### Controlling the strain normal to the plane of MoTeSe (P6_3mc) by biaxial strain in the (0001) plane

Calculations with LDA in CP2K serve to find the biaxial strain in the (0001) plane that brings the strain normal to the plane of MoTeSe (P6_3mc) to -0.8 %, to within 0.1 %. Calculations are available only at -1.6, -0.8, +0.8 and +1.6 %, so the answer must be chosen from these settings.

The search begins at -1.6 % with a value of 0.9 %. Because a crystal that is stretched in a plane usually gets thinner across it, a value that is too high calls for a move to -0.8 %. That setting gives 0.4 %. From a linear estimate based on the last two runs, the target should lie near +1.12 %. The run at +0.8 %, the nearest available setting, gives -0.4 %. A linear estimate from the last two results puts the target at about +1.60 %, so the run is made at +1.6 %, the closest setting available, and gives -0.8 %. The target of -0.8 % is thereby reached within the tolerance, after four runs in total.

The following table summarizes every run in the sequence in which it was carried out.

```
strain (%),normal strain (%)
-1.6,0.9
-0.8,0.4
0.8,-0.4
1.6,-0.8
```